A crystal with an electron affinity of 0.9 eV within 0.1 eV is sought among 15 films that contain fluorine. The calculations, performed one candidate at a time, employ LDA in SIESTA.

Earlier calculations provide the band gap for every candidate, as summarised in the following table.

```
candidate,crystal structure,film,band gap (eV)
Zr3Si3H2N6F4(010),–,"7 Å, H at the surface",2.5
SrCdF4(11-20),R-3m,5.9 Å,3.9
Zr3Si3N6Cl2F4(010),–,"7 Å, Cl at the surface",2.7
BaZnAsF(100),P4/nmm,6.3 Å,0.7
ZnF2(001),rutile,4.7 Å,4.3
Cd3Br4F2(100),I4/mmm,15.8 Å,1.8
NaTlF2(11-20),R-3m,3.5 Å,4.2
Zn3Hg2F10(001),–,"8 Å, Hg at the surface",2.5
Li3Ag2F5(001),–,"10 Å, Ag at the surface",0.2
Li2TiF6(001),P4_2/mnm,13.4 Å,4.6
Zr3Si3Br2N6F4(010),–,"7 Å, Br at the surface",2.7
MgF2(001),rutile,13.8 Å,6.2
KYF4(11-20),R-3m,4.0 Å,7.1
ZrSiN2F2(010),–,"7 Å, F at the surface",2.7
Mg2Zn3F10(001),–,"8 Å, Mg at the surface",4.4
```

Within films that contain fluorine, a larger band gap has mostly been found together with a smaller electron affinity in previous results, and this observation informs which candidate is examined next.

The initial candidate, MgF2(001), returns an electron affinity of 1.6 eV.

The result being too high, the search proceeds to KYF4(11-20), whose band gap of 7.1 eV is larger. It returns 0.9 eV.

Accordingly, this is the crystal in question, and the search ends here.